We want to find the strain along [010] under uniaxial stress at which Ga3As2P (Cm) has a mean nearest-neighbour distance of 2.4309 Å, allowing a tolerance of 0.0005 Å. The calculations use PBE in the unnamed plane-wave code. Only the settings -2, -1, 0, +1 and +2 % were available for the runs.

The initial setting is 0 %, and it gives 2.4265 Å. Because stretching a crystal usually moves its atoms apart, a result that is too low tells us which side of the range to try next. We therefore choose +2 % and obtain 2.4310 Å. The search is therefore complete after two runs. An interpolation between the calculated points places the exact value of 2.4309 Å near +1.96 %.